Which of 11 crystals that contain silicon has an elastic constant C11 of 64.3 GPa, within 10.0 GPa? Candidates are calculated one after another with PET-MAD-S 1.6 in UPET. Earlier calculations give the following values of formation energy for the candidates.

\begin{tabular}{lrr}
\hline
candidate & structure & formation energy (eV/atom) \\
\hline
Ti3W2Si3 & P6\_3/mcm & -0.63 \\
TaV2Si3C6 & P3m1 & -0.15 \\
Si12GeSn & R3m & 0.05 \\
Si4GeC5 & R3m & -0.20 \\
Si5Ge6Sn & P3m1 & 0.06 \\
Si14GePb & P-42m & 0.09 \\
HfSi5Ge6 & P3m1 & 0.11 \\
SiSnPb3 & R3m & 0.29 \\
Si3Ge4Pb2C & R3m & 0.49 \\
TaSiGe2 & R3m & 0.61 \\
Si6Ge7Sn & R3m & 0.04 \\
\hline
\end{tabular}

Earlier results for crystals that contain silicon show that those with a higher formation energy mostly have a lower elastic constant C11. This is used to guide the choice of candidates.

First, HfSi5Ge6 is calculated. Its elastic constant C11 is 109.1 GPa. Since the value is too high, SiSnPb3 is calculated next for its higher formation energy of 0.29 eV/atom. The result is 61.7 GPa. The search among the crystals ends here, since this one fulfils the condition.